Target: volume per atom of Te (P3_121) equal to 34.6 Å³, tolerance 0.1 Å³. Variable: biaxial strain in the (0001) plane. Method: PBE. Program: VASP. Runs are available only at the following settings: -1, 0, +1 and +2 %.

Run 1, at 0 %: 35.0 Å³. Because stretching a crystal usually gives it more volume, and the value obtained so far is too high, the search moves to -1 %. This run gives 34.6 Å³. This meets the target within the tolerance, which concludes the search.